Finding the pressure that gives NiCuRu (Fmm2) its wanted lattice parameter c

At which pressure does the lattice parameter c of NiCuRu (Fmm2) reach 12.356 Å, within 0.020 Å? Calculations with PET-OMAD-S in UPET answer this. The available runs use 0, 5, 10 and 15 GPa, and nothing lies in between.

At 15 GPa, the first calculation yields 12.269 Å. The current result is too low. Since pressure usually shortens the lattice parameters, the next run moves to 5 GPa, which gives 12.476 Å. The last two runs, joined by a straight line, point to about 10.8 GPa. At 10 GPa, the nearest available setting, we find 12.367 Å. That is close enough to the target of 12.356 Å, and the search ends here.